This section shows how the biaxial strain in the (0001) plane needed for a density of 4.859 g/cm³ in TaSi4C5 (P3m1) can be found by calculation. We accept a deviation of 0.010 g/cm³ and use GFN1-xTB in tblite. In the present case, a calculation can be run at -1.5, -0.75, 0, +0.75 and +1.5 % only.

To begin with, we try -1.5 %, and the result is 5.087 g/cm³. The value so far is too high. We know that stretching a crystal usually lowers its density, so the next setting to try is 0 %. It gives 4.972 g/cm³. The last two runs define a straight line, which crosses the target at approximately +1.47 %. At the nearest available setting, +1.5 %, we obtain 4.861 g/cm³. The value agrees with the target of 4.859 g/cm³ within the tolerance, which concludes the search after three runs.